So for Al5InSb6 (Pm), we're looking for the share of Sb replaced by As where the lattice parameter b comes out at 4.367 Å, within 0.020 Å. The runs are PBEsol, done in VASP 6.6.1. We can't pick any setting we like. We can run at 0, 16.7, 66.7, 83.3 and 100 %, and only there.

We start at 0 %. That gives 4.406 Å. Too high at the extreme setting. So we can drop that end and look only the other way. 66.7 % is next. The result is 4.183 Å. The straight line through the last two results reaches the target near 12 %. So next is 16.7 %, the closest we have. That gives 4.358 Å. That is within the tolerance. We stop here.

To sum up, here are all the runs in the order we made them.

| share replaced (%) | b (Å) |
|---|---|
| 0 | 4.406 |
| 66.7 | 4.183 |
| 16.7 | 4.358 |